## Screening crystals of space group I-42d by electronic permittivity

Which of the 12 crystals of space group I-42d has an electronic permittivity of 5.7, give or take 0.3? I checked one candidate at a time with r2SCAN+D3(BJ)-ATM calculations in the unnamed plane-wave code. From calculations done before, the band gap of each candidate is as follows:

| candidate | band gap (eV) |
|---|---|
| AlAgS2 | 2.5 |
| AgGaS2 | 1.6 |
| CdSiP2 | 1.6 |
| SnO2 | 2.9 |
| MgSiAs2 | 1.5 |
| MgGeN2 | 3.2 |
| Ga2AsP | 1.7 |
| Ga2SbP | 1.3 |
| GeO2 | 4.6 |
| CO2 | 8.6 |
| MgSiP2 | 1.6 |
| AgPN2 | 2.4 |

For crystals of space group I-42d, previous results suggest that the band gap and the electronic permittivity mostly move in opposite directions. Candidates with a larger band gap should therefore have a lower electronic permittivity, and I chose on that basis.

SnO2 came first and gave 2.8. To bring the value up, I chose Ga2SbP, with a smaller band gap of 1.3 eV, and it gave 12.1. The last two results, joined by a straight line, point to a band gap of about 2.4 eV. Among those left, AgPN2 is closest with 2.4 eV. Its result was 5.5. Since this is within the tolerance, this crystal is the answer, found after three runs.